Crystals that contain arsenic screened for a given minimum direct gap

Among 12 crystals that contain arsenic, we looked for a crystal with a minimum direct gap of 0.5 eV, within 0.1 eV. Each candidate was calculated separately with MS2 in GPAW. The geometries came from an earlier relaxation with r2SCAN.

The known mean atomic mass of each candidate is given below.

| candidate | mean atomic mass (u) |
|---|---|
| Al2AsP (P3m1) | 40.0 |
| AlGa2AsP2 (I-4m2) | 50.5 |
| Al3GaIn2As6 (P3m1) | 69.2 |
| AlHgAsSe (R3m) | 95.4 |
| GaB2As3 (P3m1) | 52.7 |
| Al4AsP3 (Pm) | 34.5 |
| AlTlAsP (R3m) | 84.3 |
| AlIn2AsP2 (I-4m2) | 65.6 |
| Ga5As4P (Imm2) | 67.9 |
| Al8AsP7 (Cm) | 31.7 |
| In4AsP3 (Pm) | 78.4 |
| TiRhAs (half-Heusler) | 75.2 |

Among crystals that contain arsenic, earlier results indicated that the minimum direct gap was mostly smaller where the mean atomic mass was higher. The search was guided by this.

The search began with Al4AsP3. Its minimum direct gap was calculated as 2.2 eV. That was too high, so a crystal with a higher mean atomic mass came next: AlTlAsP, whose mean atomic mass was 84.3 u. It gave 0.5 eV. That result matched 0.5 eV within the tolerance, so the search stopped after two runs.